Searching crystals that contain sulfur for a crystal with a target formation energy

The task was to identify, among 10 crystals that contain sulfur, a crystal with a formation energy of -1.00 eV/atom ± 0.05 eV/atom. I calculated candidates one by one using SevenNet-0 in SevenNet.

The table below lists the mean atomic mass of each candidate, which was already known.

| candidate | structure | mean atomic mass (u) |
|---|---|---|
| MnCdS2 | P3m1 | 57.87 |
| Mn2TeS | C2/m | 67.38 |
| GeSb2Te3S | Imm2 | 104.43 |
| Nb3S4 | P6_3/m | 58.14 |
| Rb4Ni3Pd3S8 | C2 | 60.76 |
| Zn2Hg2SeS3 | P3m1 | 88.39 |
| Sr2ZrSnS6 | P-3m1 | 57.75 |
| Sc2CuS4 | I4/mmm | 40.24 |
| CaTiS3 | P4mm | 36.83 |
| Zr3HfS8 | Amm2 | 59.05 |

To choose among the candidates, I rely on earlier results for crystals that contain sulfur, which show that those with a higher mean atomic mass mostly have a higher formation energy. I began with MnCdS2, whose formation energy I calculated as -0.59 eV/atom. Since the value exceeds the target, I took Sc2CuS4, whose mean atomic mass is lower at 40.24 u. The result was -1.03 eV/atom. With this result inside the tolerance, I have found the crystal, after two runs.